For GaIn2BAs4 (I-4), the biaxial strain in the (100) plane giving a mean nearest-neighbour distance of 2.273 Å within 0.002 Å is located with PBEsol calculations in GPAW. Computations were restricted to -2, -1, 0, +1 and +2 %.

We start at +2 %, which gives 2.296 Å. The value so far is too high. Since stretching a crystal usually moves its atoms apart, the next setting is +1 %, which gives 2.288 Å. From a straight line through the last two results, the target lies at about -0.9 %. We run at -1 %, the nearest setting available, and obtain 2.272 Å. The target of 2.273 Å is thus met within tolerance, after three runs.